We seek, among 12 films that contain tin, a crystal whose ionisation energy is 4.654 eV, to within 0.100 eV. Candidates are calculated one after another with PBE in VASP 6.6.1. The calculations start from structures relaxed with another method, PBEsol.

The table below lists the band gap of each candidate, as known from earlier calculations.

```json
[
  {"candidate": "Ge2SnO6(001)", "crystal structure": "C2/c", "film": "5.3 Å", "band gap (eV)": 1.29},
  {"candidate": "Ge3Sn2Te3Se2(010)", "crystal structure": "Cm", "film": "4.2 Å", "band gap (eV)": 0.51},
  {"candidate": "HfSnO4(100)", "crystal structure": "Cmmm", "film": "13.6 Å", "band gap (eV)": 1.51},
  {"candidate": "SiGe2Sn(10-10)", "crystal structure": "P6_3mc", "film": "14.3 Å, H-capped", "band gap (eV)": 0.32},
  {"candidate": "Sn2SeS(11-20)", "crystal structure": "R-3m", "film": "8.3 Å", "band gap (eV)": 0.77},
  {"candidate": "Si3Sn(11-20)", "crystal structure": "R3m", "film": "6.0 Å, H-capped", "band gap (eV)": 1.46},
  {"candidate": "Si3GeSn2(11-20)", "crystal structure": "P3m1", "film": "8.3 Å, H-capped", "band gap (eV)": 1.22},
  {"candidate": "Si4GeSn(010)", "crystal structure": "Imm2", "film": "8.0 Å, H-capped", "band gap (eV)": 0.87},
  {"candidate": "CuAgSnSe3(010)", "crystal structure": "Cm", "film": "4.1 Å", "band gap (eV)": 0.60},
  {"candidate": "SnSeS(110)", "crystal structure": "Imma", "film": "13.3 Å", "band gap (eV)": 0.48},
  {"candidate": "Ge3Sn(11-20)", "crystal structure": "P3m1", "film": "6.2 Å, H-capped", "band gap (eV)": 1.78},
  {"candidate": "CdSnO3(001)", "crystal structure": "C2/m", "film": "7.0 Å", "band gap (eV)": 1.40}
]
```

Earlier results for films that contain tin show that those with a larger band gap mostly have a higher ionisation energy. This trend guides the choice of the next candidate. The search starts with Si4GeSn(010). The result is 4.484 eV. The value lies below the target. A larger band gap is called for, and Si3GeSn2(11-20), at 1.22 eV, gives 4.612 eV. This meets the target of 4.654 eV within the tolerance. The crystal sought has been found after two runs.